The share of In replaced by Sc at which InCuO2 (R-3m) reaches a given Debye temperature

This part of the data set asks at which share of In replaced by Sc the Debye temperature of InCuO2 (R-3m) reaches 423.0 K, within 10.0 K. The answer comes from calculations with PBEsol in the unnamed plane-wave code. Within this data set, results can only be looked up at 0, 33.3, 66.7 and 100 %.

The search starts at 33.3 %, where the result is 360.4 K.
The result lies below the target. To learn which way to go, a second run is made at 66.7 %, giving 398.1 K.
From a straight line through the last two points, the target lies at about 89 %. The run at 100 %, which is closest to that, gives 459.3 K.
Between the neighbouring settings 66.7 % and 100 %, the result passes through the target of 423.0 K. Neither of the two results is within the tolerance, however, so no setting is accepted. The closest result comes from 66.7 % and is 398.1 K. A linear estimate places the target at about 80 %.